Choosing the share of Br replaced by I for a wanted electronic permittivity of BiBrO (Pnma)

Question: at which share of Br replaced by I does the electronic permittivity of BiBrO (Pnma) reach 6.491, within 0.050? Calculations with r2SCAN in the unnamed plane-wave code answer it. The only available settings are 0, 25, 50, 75 and 100 %.

At 25 %, the first run gives 6.018. The result is too low. To find the direction, a second run is made at 0 %, which gives 5.745.

A straight line through the last two runs reaches the target at about 68 %. The nearest available setting, 75 %, gives 6.496. The target, 6.491, is reached within tolerance, so the search ends here after three runs.